Biaxial strain in its plane as a handle on the electron affinity of GaIn3Se3S (single layer)

Which biaxial strain in its plane gives GaIn3Se3S (single layer) an electron affinity of 4.52 eV, within 0.02 eV? Calculations with PBEsol in GPAW 26.7.0 will tell us. Our options for the calculation are -1.5, -0.75, 0, +0.75 and +1.5 %. Any answer has to be one of these.

Starting with −1.5 %, the result is 4.16 eV.

Look at where we started: an end of the range, and the value was already too low. Only one direction is left, so we go to 0 %, which gives 4.34 eV.

From a linear estimate based on the last two runs, the target should be near +1.50 %, so the next run is at +1.5 %, the nearest available, giving 4.52 eV.

That is within the tolerance, so we stop.